### TaC (rock salt): choosing the pressure to reach a target Fermi velocity

The target is a Fermi velocity of 9.906 ×10⁵ m/s for TaC (rock salt), with a tolerance of 0.010 ×10⁵ m/s. We vary the pressure and calculate each setting with PBE in PySCF 2.15.1. All structures used here were first relaxed with PBEsol. Keep in mind that calculations can be run only at 0, 2.5, 5 and 7.5 GPa, so the answer has to be one of these settings.

A first run at 0 GPa yields 9.821 ×10⁵ m/s. Because the first run already sat at the end of the range and came out too low, every remaining setting lies on one side of it. We therefore continued with 2.5 GPa and obtained 9.875 ×10⁵ m/s. A straight line through the last two runs reaches the target at about 3.9 GPa. The nearest available setting is 5 GPa, which gives 9.927 ×10⁵ m/s. This search finds no suitable setting. The results for 2.5 GPa and 5 GPa lie on opposite sides of 9.906 ×10⁵ m/s, and neither is within the tolerance. The nearer is 5 GPa, at 9.927 ×10⁵ m/s. If the result changes linearly between them, the target corresponds to about 4.0 GPa.